# Which share of Sb replaced by As gives the target lattice parameter b in Al8In2Sb5P5 (Cm)

Aim: find the share of Sb replaced by As at which Al8In2Sb5P5 (Cm) has a lattice parameter b of 4.17 Å, within 0.01 Å. Method: PBE, run in VASP 6.6.1. The available settings are 0, 20, 60, 80 and 100 %, and no others.

Starting at 0 %, the value comes out at 4.19 Å. Since the first run sat at the edge of the available settings and its value was too high, the remaining settings all lie on one side. Of these, 20 % is tried next and gives 4.17 Å. That meets the target of 4.17 Å within the tolerance, so no further runs are needed.